Which pressure gives ZrHfSnO6 (P3m1) a band gap of 2.63 eV, within 0.03 eV? Runs with PBE in CP2K settle it. The search is limited to 0, 5, 10 and 15 GPa, as runs at other settings are not possible.

The search starts at 0 GPa, with a result of 2.41 eV. Starting at the extreme setting left a value that is too low. Every remaining setting lies on one side. The next run uses 10 GPa and gives 2.83 eV. By a straight line through the last two points, the target lies at about 5.2 GPa. 5 GPa is the nearest setting and gives 2.63 eV. That result is close enough to 2.63 eV. The search stops after three runs.

The runs, in the order in which they were carried out, are as follows.

| pressure (GPa) | band gap (eV) |
|---|---|
| 0 | 2.41 |
| 10 | 2.83 |
| 5 | 2.63 |